Among 15 crystals that contain iron, one with a net spin moment per atom of 0.5 μB, within 0.1 μB, is to be found. Candidates are calculated one at a time with revPBE in SIESTA. Prior to these calculations, all structures had been relaxed with PBEsol. Earlier calculations give the following values of density of states near the Fermi level for the candidates.

| candidate | structure | DOS within 0.2 eV of the Fermi level (states/eV per atom) |
|---|---|---|
| FePd3 | Cu3Au type | 0.771 |
| MnFeNiPt | Pmmm | 1.155 |
| BiFeO3 | cubic perovskite | 0.489 |
| Fe3Pt | Cu3Au type | 1.046 |
| BiFeO3 | R3m | 0.504 |
| TaFeRu2 | Heusler | 0.517 |
| MnFe3 | P4/mmm | 0.940 |
| SrFe2O3 | Cmmm | 0.740 |
| FeCoNi | I4mm | 1.067 |
| FeRuTeC | Pmn2_1 | 0.722 |
| FeRu2Sn | Heusler | 0.526 |
| FeNi | WC type | 0.800 |
| FePd | WC type | 0.913 |
| VFeRu2 | Heusler | 0.798 |
| Fe3C2F | P-4m2 | 0.569 |

Previous results for crystals that contain iron indicate that a higher density of states near the Fermi level mostly comes with a larger net spin moment per atom. Candidates were chosen with this in mind.

A first calculation, for SrFe2O3, gives 1.0 μB.

Since the last value exceeds the target, a candidate with a lower density of states near the Fermi level is chosen. FeRu2Sn (0.526 states/eV per atom) gives 1.0 μB.

To bring the result down, BiFeO3 (cubic perovskite) is calculated next, with a lower density of states near the Fermi level of 0.489 states/eV per atom. It gives 0.6 μB.

With 0.6 μB, BiFeO3 (cubic perovskite) meets the target. This took three runs.